To find which of 17 crystals that contain caesium reaches a band gap of 8.2 eV within 0.2 eV, we ran PBE0@PBE calculations in GPAW, one candidate at a time. The structures used here had been relaxed beforehand with PBEsol. The candidates and their already known mean atomic masses were as follows.

```
candidate      structure  mean atomic mass (u)
CsNbF6               R-3                  42.5
CsHSO4            P2_1/c                  32.9
CsBSe3            P2_1/c                  76.1
Cs2Pb2BrCl5         Cmmm                  93.7
CsPbI3              Pnma                 144.2
CsNaI2O8            R-3m                  44.8
Cs2CdPbBr3Cl3       R-3m                  93.1
CsCdAs3O6             R3                  51.5
Cs2InAgCl6         Fm-3m                  70.1
Cs2SnF6            Fm-3m                  55.4
Cs3BrCl2           P-3m1                  91.6
Cs2Cd2Br3F3         R-3m                  78.7
Cs2AgSbF6          Fm-3m                  60.9
CsBiF4              R-3m                  69.6
Cs2GeF6            Fm-3m                  50.3
CsClO3              Pnma                  43.3
CsI3                Pnma                 128.4
```

We used a trend from earlier results for crystals that contain caesium: those with a higher mean atomic mass mostly have a smaller band gap.

First calculated was Cs2Cd2Br3F3, with a band gap of 2.7 eV.

Too low. The next candidate, CsHSO4, had a lower mean atomic mass of 32.9 u and came out at 8.3 eV.

So this was the crystal in question, found after two runs.